This section determines the pressure at which Si3N4 (I-43d) has a density of 3.540 g/cm³, within 0.005 g/cm³, using PBEsol in Quantum ESPRESSO 7.5. Calculations can only be run at 0, 2, 4, 6 and 8 GPa.

Starting at 0 GPa, the calculation yields 3.461 g/cm³.
So far the value is too low. Since pressure raises the density, the next setting lies on the side that corrects this, and 2 GPa gives 3.487 g/cm³.
From a linear estimate through the last two runs, the target lies at about 6.1 GPa. The closest setting, 6 GPa, gives 3.538 g/cm³.
Since the result falls within the tolerance of the target, the search ends.